# Choice of the strain along [110] under uniaxial stress for a given volume per atom of CaOsO3 (I4/mcm)

Calculations with PET-MAD-S 1.6 in UPET are used to find at which strain along [110] under uniaxial stress the volume per atom of CaOsO3 (I4/mcm) comes to 11.69 Å³, within 0.01 Å³. The available settings are 0, +0.75, +1.5 and +2.25 %. No other settings can be run.

We start at 0 %. The result is 11.64 Å³. The value so far is too low. Since stretching a crystal usually gives it more volume, the next setting is +1.5 %. It gives 11.74 Å³.

A linear estimate from the last two runs puts the target near +0.75 %. We run at +0.75 %, the closest setting, and get 11.69 Å³. This lies within the tolerance. The search stops here, after three runs.